## Matching a given Fermi velocity among crystals of two elements

Among 14 crystals of two elements, the one with a Fermi velocity of 3.9 ×10⁵ m/s, within 0.3 ×10⁵ m/s, is sought. Candidates are calculated one after another with PBEsol, using GPAW. Before these calculations, the structures had been relaxed with rev-vdW-DF2.

The candidates and their known mean atomic mass are listed below.

```
candidate,structure,mean atomic mass (u)
FeCl2,CdI2 type,42
Ti2Pd,I4/mmm,67
NiTe2,CdI2 type,105
ReTe2,CdI2 type,147
Cd2Pd,I4/mmm,110
CrTe2,P-3m1,102
FeTe,P4/nmm,92
FeI2,P-3m1,103
PdSn2,I4/mmm,115
PdSe2,CdI2 type,88
FeCl2,P-3m1,42
FeCl2,R-3m,42
FeCl2,fluorite,42
PdPb2,I4/mmm,174
```

Earlier results for crystals of two elements show that a higher mean atomic mass mostly goes with a higher Fermi velocity. This tendency guided the choice of candidates.

The first candidate is CrTe2, with a calculated Fermi velocity of 5.2 ×10⁵ m/s. To lower the result, a candidate with a lower mean atomic mass is selected: PdSe2 (88 u), giving 5.2 ×10⁵ m/s. The value exceeds the target. The next candidate therefore has a lower mean atomic mass: Ti2Pd, at 67 u, which gives 4.0 ×10⁵ m/s. This crystal is therefore the one sought.